Biaxial strain in the (0001) plane as a means of setting the mean nearest-neighbour distance of Zn2HgTe2Se (P3m1)

For Zn2HgTe2Se (P3m1), the question is which biaxial strain in the (0001) plane brings the mean nearest-neighbour distance to 2.600 Å, within 0.001 Å. This is answered by calculations with PET-OMat-S in UPET. Runs are limited to -3.6, -2.4, -1.2 and 0 %, and no intermediate settings are available.

We begin at 0 %, which gives 2.625 Å. So far the value is too high. It is known that stretching a crystal usually moves its atoms apart. The search therefore moves to -1.2 %, which gives 2.617 Å. A straight line through the last two runs reaches the target at about -3.7 %. The nearest available setting is -3.6 %, which gives 2.600 Å. This lies within the tolerance, and the search is complete after three runs in total.

The runs described above are listed in the table below in the order in which they were carried out.

```
strain (%)  mean nearest-neighbour distance (Å)
0                                         2.625
-1.2                                      2.617
-3.6                                      2.600
```